Runs with PBE in SIESTA are used to find the pressure at which the mean nearest-neighbour distance of Sc3InN4 (C2/m) equals 2.222 Å within 0.001 Å. Calculations are available only at the following settings: 0, 1.5, 3, 4.5 and 6 GPa.

We start at 0 GPa and obtain 2.243 Å. The value so far is too high. Since pressure usually brings the atoms closer together, the next run moves to 1.5 GPa, which gives 2.238 Å. A straight line through the last two runs reaches the target at about 6.3 GPa. The nearest available setting is 6 GPa, which gives 2.223 Å. Here the result meets the tolerance, and the search ends.